The task is to find the thickness of a film with (010) faces at which the work function of WMoSi4 (Cmmm) reaches 4.656 eV, within 0.004 eV. r2SCAN+rVV10 calculations in VASP provide the answer. The crystal structures come from an earlier relaxation with PBEsol. The setup permits calculations at 3.9, 7.8, 11.7 and 15.6 Å and at no other settings.

Starting at 7.8 Å, the result is 4.620 eV. That is too low, and one run does not show which way to go, so the second run uses 11.7 Å. It gives 4.645 eV. Progress is in the right direction but insufficient, so we push on to 15.6 Å. This gives 4.654 eV. That result meets the tolerance, and the search ends after three runs.